A crystal among crystals of three elements with the target transverse speed of sound

Here is how I searched 12 crystals of three elements for a transverse speed of sound of 1.865 km/s, to within 0.100 km/s. Each candidate was calculated separately with PBE in CP2K 2026.2. Earlier calculations give the mean nearest-neighbour distance for each candidate, as follows:

```
candidate     structure  mean nearest-neighbour distance (Å)
HfSiO4             Cmmm                                 1.86
SnPb4Te5         I4/mmm                                 3.26
Ti2AlGa            Cmmm                                 2.81
Sc3AlGe           Pm-3m                                 2.72
YAlO3               R3m                                 1.94
TaNiSi     half-Heusler                                 2.45
Rb2Zr2O5         P4/mmm                                 2.26
B2PN                R3m                                 1.70
Ca3PN             Pm-3m                                 2.56
ZnSiN2            P-6m2                                 1.94
SiGeS4              I-4                                 2.17
BaPbF4             R-3m                                 2.63
```

Earlier results for crystals of three elements show that those with a larger mean nearest-neighbour distance mostly have a lower transverse speed of sound, so I used that to guide my choice.

1. The first candidate was HfSiO4. Its transverse speed of sound is 4.252 km/s.
2. Too high. Next I took BaPbF4, whose mean nearest-neighbour distance is larger (2.63 Å), and got 2.001 km/s.
3. The last two points, on a straight line, suggest a mean nearest-neighbour distance of about 2.68 Å. Among those left, Sc3AlGe is nearest with 2.72 Å. It came out at 3.469 km/s.
4. The result for Sc3AlGe moved away from the target, against the rule of thumb, so the mean nearest-neighbour distance clearly isn't all that counts. I carried on with the search. To bring the value down, we move to SnPb4Te5, whose mean nearest-neighbour distance of 3.26 Å is larger. Its result is 1.840 km/s.

That makes this the crystal I was after, matching 1.865 km/s closely enough.